# Dependence of the density of Zr3NbMo2N6 (Cm) on biaxial strain in the (010) plane

Calculations with PET-MAD-S 1.6 in UPET are used to find the biaxial strain in the (010) plane at which Zr3NbMo2N6 (Cm) attains a density of 7.83 g/cm³, to within 0.01 g/cm³. Calculations are available only at the settings -1, -0.5, 0, +0.5 and +1 %.

The first run, at 0 %, gives 7.75 g/cm³. It is known that stretching a crystal usually lowers its density. As the result so far is too low, the search moves to -0.5 %, where the value is 7.80 g/cm³. The last two runs, joined by a straight line, point to roughly -0.80 %. At -1 %, the closest setting that can be used, the result is 7.85 g/cm³. The search ends without a setting that satisfies the tolerance. The results for -1 % and -0.5 %, adjacent among the available settings, bracket the target of 7.83 g/cm³ without falling within the tolerance of it. The closest result is 7.85 g/cm³, obtained with -1 %. A straight line between the two results meets the target near -0.80 %.